This study seeks the strain along [001] under uniaxial stress that brings the transverse strain of Al6AsP5 (Cm) to −0.252 %, within 0.050 %, by means of PBEsol calculations with VASP. Calculations could be carried out only at -2, -1, +1 and +2 %.

An initial calculation at +2 % yields −0.516 %.

The value obtained so far is too low. Since a crystal that is stretched in one direction usually shrinks across it, the next run used +1 %, which gave −0.261 %.

This falls within the tolerance, and the search is accordingly concluded.